# CdTe (wurtzite): biaxial strain in the (11-20) plane required for a target band gap

The task is to find the biaxial strain in the (11-20) plane that brings the band gap of CdTe (wurtzite) to 1.25 eV, within 0.02 eV, with GLLB-SC calculations in GPAW. Structural relaxation had been carried out separately, with HSE06. Runs could be performed at 0, +1, +2 and +3 % and at no other settings.

The search starts at 0 %, which gives 1.37 eV. The first run, at the extreme end of the available settings, gives a value above the target, so only the settings on one side remain. The next is +2 %, which gives 1.12 eV. A straight line through the last two runs reaches the target at about +1.0 %. The nearest available setting, +1 %, gives 1.25 eV. The result meets the target of 1.25 eV within the tolerance, so the search stops here.